Finding the right strain along [11-20] under uniaxial stress for a chosen transverse strain in SiSn (P-3m1)

The goal is a transverse strain of -0.18 % for SiSn (P-3m1), give or take 0.04 %. The question is what strain along [11-20] under uniaxial stress gets there. We use HSE06 calculations in VASP 6.6.1 to find out. Runs were possible at a fixed set of settings only. These were -2, -1, +1 and +2 %.

We start at -2 %. The result is 0.41 %. The current value is too high. Here the physics helps, since a crystal that is stretched in one direction usually shrinks across it. The next setting is therefore -1 %. It gives 0.20 %.

Draw a straight line through the last two points. It reaches the target near +0.8 %. At +1 %, the nearest option, the result is -0.20 %. The target is reached, and the search ends after three runs.